## Effect of biaxial strain in the (001) plane on the product of resistivity and mean free path of ZrN (rock salt)

The biaxial strain in the (001) plane is varied until the calculated product of resistivity and mean free path of ZrN (rock salt) comes within 0.02 ×10⁻¹⁶ Ω m² of 6.91 ×10⁻¹⁶ Ω m². All runs use PBEsol in Quantum ESPRESSO 7.5. Results may be obtained at 0, +1.2, +2.4 and +3.6 %, but not at intermediate or other settings.

Starting at 0 %, the calculation gives 6.55 ×10⁻¹⁶ Ω m². The value from the first run was too low, and that run already used an extreme setting. So the search can only go one way. +2.4 % comes next and gives 6.82 ×10⁻¹⁶ Ω m². The straight line through the two most recent points crosses the target at about +3.2 %. A run at +3.6 %, the nearest available setting, gives 6.92 ×10⁻¹⁶ Ω m². As this is within the tolerance of the target value, no further runs were made. The search required three runs.